# Finding the share of Sb replaced by P at which GaIn3Sb4 (Amm2) reaches a given Debye temperature

Using PBEsol in VASP 6.6.1, we search for the share of Sb replaced by P at which the Debye temperature of GaIn3Sb4 (Amm2) lies within 5 K of 204 K. Only the settings 0, 25, 50, 75 and 100 % are open to calculation, so the search proceeds over this list alone.

We begin at 25 % and obtain 214 K. Because the value is too high and one point fixes no direction, we take a second point at 75 %, where we find 281 K. The last step went the wrong way, so we try 0 %, on the other side. This gives 201 K. The result lies within the tolerance, and the search for 204 K is complete after three runs.